For TiO2 (P4_2/mnm), the thickness of a film with (100) faces is adjusted until the ionisation energy comes to 7.65 eV, within 0.01 eV. The ionisation energy is calculated with PBEsol in Quantum ESPRESSO. Runs are available only at 6.9, 9.2, 11.5 and 13.8 Å.

The first setting is 9.2 Å. It gives 7.70 eV. The value exceeds the target. With only one run the direction is unclear. At 13.8 Å, the second run gives 7.60 eV.

Since the target is between the results at 9.2 Å and 13.8 Å, the next run is at 11.5 Å. It gives 7.64 eV. This is within the tolerance of the target, so the search stops.

All runs are listed below in the order they were made.

| thickness (Å) | ionisation energy (eV) |
|---|---|
| 9.2 | 7.70 |
| 13.8 | 7.60 |
| 11.5 | 7.64 |